The goal is a density of states near the Fermi level of 0.454 states/eV per atom, within 0.020 states/eV per atom. The candidates are 11 crystals that contain tungsten. We compute them one by one using r2SCAN in GPAW 26.7.0.

The mean atomic mass is available for all candidates. Here are the values:

| candidate | mean atomic mass (u) |
|---|---|
| ZrWN2 (R-3m) | 75.77 |
| PdWMoSi3 (Amm2) | 78.41 |
| NbAl6W (Cmmm) | 54.83 |
| TiRu5W4 (P4/mmm) | 128.86 |
| Ta3W3N4 (P4mm) | 115.04 |
| ReW (CsCl type) | 185.03 |
| PtWMoSi3 (Amm2) | 93.19 |
| AlW (Cmme) | 105.41 |
| Al2W (antifluorite) | 79.27 |
| TiWSi2 (Pmn2_1) | 71.97 |
| TiAl6W (C2/m) | 49.20 |

Among crystals that contain tungsten, earlier results link the two properties. A higher mean atomic mass mostly comes with a higher density of states near the Fermi level. That guides the next choice.

The search begins with TiRu5W4. Its density of states near the Fermi level is 0.799 states/eV per atom. Too high. We move to ZrWN2, whose mean atomic mass is lower at 75.77 u. That gives 0.447 states/eV per atom. That is close enough to the target. This crystal is the one, and it took two runs to find.